The task is to find the thickness of a film with (001) faces at which the density of states at the Fermi level of BaSi (Cmcm) reaches 1.078 states/eV per atom, within 0.040 states/eV per atom. Calculations with PBEsol in Quantum ESPRESSO answer it. Settings are fixed in advance. They are 4.1, 10.2, 16.4 and 22.5 Å, and runs are possible at these only.

The opening run uses 16.4 Å. It yields 0.409 states/eV per atom. Too low so far. To find the direction, the next run is at 10.2 Å. The result is 0.670 states/eV per atom.

The value moved toward the target but stopped short. So the next run goes further, to 4.1 Å. The result is 1.071 states/eV per atom. The target is met at 4.1 Å, with 1.071 states/eV per atom. In all, three runs were made.